**Searching crystals of space group Cm for a target minimum direct gap**

For 13 crystals of space group Cm, a minimum direct gap of 0.66 eV is sought, within 0.09 eV. One candidate at a time is calculated, using PBEsol in VASP 6.6.1.

Earlier calculations give the following values of formation energy for the candidates.

```
candidate      formation energy (eV/atom)
AlInAsP                             -0.33
GaIn4BN6                            -0.22
YSc3AlN5                            -1.78
Cd5SnSeS5                           -0.53
AlInS3                              -0.79
Zn2CdTe2Se                          -0.45
Zn4SeS3                             -0.77
Al4Ga2Sb5As                         -0.14
YGaInN3                             -0.71
Mg3Cd3SeS5                          -0.99
Lu2AlGaS5O                          -1.58
Sc4HfSi2GeO14                       -3.16
NaPTeH2O3                           -1.39
```

Earlier results are available for crystals of space group Cm. They show that those with a higher formation energy mostly have a smaller minimum direct gap, and the candidates are chosen accordingly.

First, Zn4SeS3 is calculated. The result is 1.78 eV. This is too high. So a crystal with a higher formation energy is taken next: Al4Ga2Sb5As, with -0.14 eV/atom. It gives 0.47 eV. A straight line through the last two results puts the target at a formation energy of about -0.23 eV/atom. Of the crystals left, GaIn4BN6 comes nearest, with -0.22 eV/atom. It gives 0.62 eV. The target of 0.66 eV is met by this crystal. The search stops here.